## Biaxial strain in the (001) plane and the Fermi velocity of Zr2CN (P4/mmm)

At which biaxial strain in the (001) plane does the Fermi velocity of Zr2CN (P4/mmm) reach 8.046 ×10⁵ m/s, within 0.010 ×10⁵ m/s? Calculations with PBEsol in FLEUR answer this. These calculations start from structures relaxed beforehand with PBE. The calculations can be done at -2.4, -1.2, 0, +1.2 and +2.4 % only.

The search begins at 0 %, with a result of 7.884 ×10⁵ m/s.
This lies below the target. To learn which way to go, a second run follows at +2.4 %. It yields 7.755 ×10⁵ m/s.
Drawing a straight line through the last two results gives about -3.0 %. The run at -2.4 %, the nearest setting, yields 8.049 ×10⁵ m/s.
This meets the target of 8.046 ×10⁵ m/s within the tolerance. The search ends after three runs.